**Tuning the density of In2SeS (R3m) by strain along [0001] under uniaxial stress**

Aim: find the strain along [0001] under uniaxial stress at which In2SeS (R3m) has a density of 5.17 g/cm³ (tolerance 0.01 g/cm³). Method: PBE+D3(BJ), run in GPAW. Only -1.5, -0.75, 0, +0.75 and +1.5 % can be run, and nothing else is available.

Starting at 0 % gives 5.14 g/cm³.
-1.5 % next, because the value is too low and stretching a crystal usually lowers its density. Result: 5.19 g/cm³.
From a linear estimate the target lies at about -0.90 %. The run at -0.75 %, as near as is available, gives 5.17 g/cm³.
That meets the target of 5.17 g/cm³ within tolerance. No further runs needed.